The aim is a density of 7.146 g/cm³ (tolerance 0.010 g/cm³) for LuF3 (P-3m1), to be reached by adjusting the strain along [0001] under uniaxial stress. All runs are carried out with SevenNet 0.13.0 at the SevenNet-0 level. Runs are limited to the following settings: -3.6, -2.4, -1.2 and 0 %.

At 0 %, a value of 6.997 g/cm³ is obtained. So far the value is too low. It is known that stretching a crystal usually lowers its density, and the search is therefore moved to -1.2 %, where 7.070 g/cm³ results. The last two runs, joined by a straight line, put the target at roughly -2.4 %. The run is made at -2.4 %, the nearest available setting, and gives 7.145 g/cm³. The tolerance is met, and no further runs are needed. In all, three runs were made.